**Finding the biaxial strain in the (100) plane at which Ba2LaRuO6 (P-1) reaches the wanted volume per atom**

The question here is at which biaxial strain in the (100) plane the volume per atom of Ba2LaRuO6 (P-1) reaches 15.45 Å³, within 0.01 Å³. I answered it with PBEsol calculations in the unnamed plane-wave code. I should say that runs are possible at -0.5, 0, +0.5 and +1 % and at nothing in between.

At 0 %, the first calculation gave 15.32 Å³. Up to now the value is too low. It is known that stretching a crystal usually gives it more volume. Following that, the search moves on to +1 %, where the result is 15.45 Å³. That meets the target within the tolerance, so there was no need to go further. In all, the search used two runs.